Among 12 crystals that contain arsenic, I want one whose Young's modulus is 44.3 GPa, within 3.0 GPa. I run PET-OMat-S in UPET 0.3.1, one candidate after another.

I start from the mean nearest-neighbour distances calculated earlier for each candidate.

```
candidate       structure  mean nearest-neighbour distance (Å)
Al2In4As3P3          Pmm2                                 2.53
Nb4AsP3                C2                                 2.56
Ga6SbAs5               Cm                                 2.50
Al2In2SbAs3          Fmm2                                 2.57
Mg3Hg3As2P            P-6                                 2.80
Al2In4Sb3As3         P3m1                                 2.66
Li2Ag2Sn2SbAs3       Fmm2                                 2.68
Al4AsP3                Cm                                 2.39
Al3Ga3As5P           P3m1                                 2.46
Al6Sb3AsP2             Cm                                 2.48
Al2In3As2P3            Cm                                 2.47
AlGa2As3               Pm                                 2.49
```

Earlier results for crystals that contain arsenic show that those with a larger mean nearest-neighbour distance mostly have a lower Young's modulus. I use this to choose candidates.

I begin with Ga6SbAs5 and get a Young's modulus of 86.7 GPa. The result is above the target, so the next pick has a larger mean nearest-neighbour distance. That is Al2In2SbAs3, with 2.57 Å, and it gives 72.8 GPa. The last two results, joined by a straight line, point to a mean nearest-neighbour distance of about 2.71 Å. I pick Li2Ag2Sn2SbAs3, at 2.68 Å, and get 45.5 GPa. Li2Ag2Sn2SbAs3 meets the target with 45.5 GPa.